## Finding the pressure that gives TiSe2 (CdI2 type) the wanted maximum zone-centre phonon frequency without LO shift

This memo describes a search for the pressure at which TiSe2 (CdI2 type) has a maximum zone-centre phonon frequency without LO shift of 337.5 cm⁻¹, within 1.0 cm⁻¹. Each run is a calculation with PBE+D3(BJ) in GPAW. The available settings are limited to 0, 1, 2 and 4 GPa, and no runs are possible between or beyond them.

The first run, at 0 GPa, gives 312.6 cm⁻¹. The starting setting sat at the edge of what is available, and the value it produced is too low. That leaves only settings on one side. Running 2 GPa next gives 325.5 cm⁻¹. A straight line through the last two runs reaches the target at about 3.9 GPa. The nearest available setting is 4 GPa, which gives 336.8 cm⁻¹. That result is close enough to 337.5 cm⁻¹, and the search stops.